GaIn3Sb2P2 (Cmm2): reaching a target lattice parameter a by varying the pressure

The lattice parameter a of GaIn3Sb2P2 (Cmm2) depends on the pressure. Which pressure gives 8.398 Å, within 0.010 Å? PET-OMAD-S calculations in UPET 0.3.1 are used to find out. Runs are available only at 0, 1, 2, 3 and 4 GPa.

First run: 0 GPa, giving 8.542 Å. So far the value is too high. The search moves to 1 GPa because pressure usually shortens the lattice parameters. Result: 8.489 Å. A straight line through the last two runs reaches the target at about 2.7 GPa. The nearest setting available is 3 GPa. It gives 8.392 Å. That is close enough to 8.398 Å. Search done after three runs.

For reference, the table repeats all runs in the order they were carried out.

| pressure (GPa) | a (Å) |
|---|---|
| 0 | 8.542 |
| 1 | 8.489 |
| 3 | 8.392 |